### A wanted shear modulus among crystals that contain titanium

Task: among 11 crystals that contain titanium, find one with a shear modulus of 74 GPa, within 3 GPa. The shear modulus is calculated one candidate at a time with PET-MAD-S 1.6 in UPET 0.3.1.

Known from earlier calculations, the formation energy values of the candidates are as follows.

| candidate | formation energy (eV/atom) |
|---|---|
| Ti2Pt2SiGe (R3m) | −1.01 |
| TiNbSi2 (R-3m) | −0.39 |
| TiSi4GeN8 (Pm) | −1.13 |
| ZrTi2N3 (Immm) | −1.93 |
| Hf2TiNbN4 (Imma) | −1.73 |
| TiNbC (R3m) | −0.70 |
| TiWSiC (R3m) | −0.44 |
| Ti3Al2W3C4 (P-3m1) | −0.53 |
| Ti2TaNbN4 (Cmmm) | −1.55 |
| Zr2TiAl (P4/mmm) | −0.19 |
| TiMo2 (I4/mmm) | −0.18 |

Among crystals that contain titanium, those with a higher formation energy mostly have a lower shear modulus, according to earlier results. The choice follows that. Starting with Ti3Al2W3C4 gives 120 GPa. Above target, so TiMo2 is chosen for its higher formation energy of −0.18 eV/atom. It yields 73 GPa. That matches 74 GPa within the tolerance, so this is the crystal.